## Reaching a target volume per atom in Si3GeO8 (C2) by adjusting the strain along [010] under uniaxial stress

Which strain along [010] under uniaxial stress gives Si3GeO8 (C2) a volume per atom of 14.270 Å³, within 0.020 Å³? Calculations with r2SCAN, carried out in VASP 6.6.1, settle this. Calculations are available only at -1.6, -0.8, 0, +0.8 and +1.6 %.

At 0 %, the first calculation gives 14.367 Å³.

Because stretching a crystal usually gives it more volume, the search can respond to a value that is too high in a definite way. It continues with −0.8 %. That run gives 14.258 Å³.

This lies within the tolerance of the target, and the search ends.